The question was which of 12 crystals of space group I-42m comes to a volume per atom of 13.1 Å³, within 0.8 Å³. I calculated the volume per atom one candidate at a time with PBE in VASP. The table below lists the mean atomic mass of each candidate, which was already known.

| candidate | mean atomic mass (u) |
|---|---|
| NaLaHf2O6 | 61.49 |
| FeCu2GeS4 | 47.98 |
| Rb3NbTe4 | 107.46 |
| Zr2GeSnO8 | 41.81 |
| V6Pd16Ge7 | 86.79 |
| Hf3TiO8 | 59.28 |
| InAg2AsO4 | 58.68 |
| La3Mn4Pb4 | 133.21 |
| CdCu2PbTe4 | 119.64 |
| GaCd2CuSe4 | 84.25 |
| HoIn2Ni4Ge4 | 83.62 |
| Si7Ge | 33.65 |

In earlier results for crystals of space group I-42m, the ones with a higher mean atomic mass mostly have a larger volume per atom too, so I picked candidates with that in mind.

My first choice was V6Pd16Ge7, and its volume per atom turned out to be 15.6 Å³. To bring the value down, the next candidate needed a lower mean atomic mass, so I took HoIn2Ni4Ge4 (83.62 u), which gave 17.1 Å³. The result for HoIn2Ni4Ge4 moved away from the target, against the rule of thumb, so the mean atomic mass is clearly not all that counts. I carried on with the search from there. Being too high, the result pointed to a crystal with a lower mean atomic mass. That was NaLaHf2O6, at 61.49 u, with a result of 13.5 Å³. That matches 13.1 Å³, so this crystal is the one the search was after.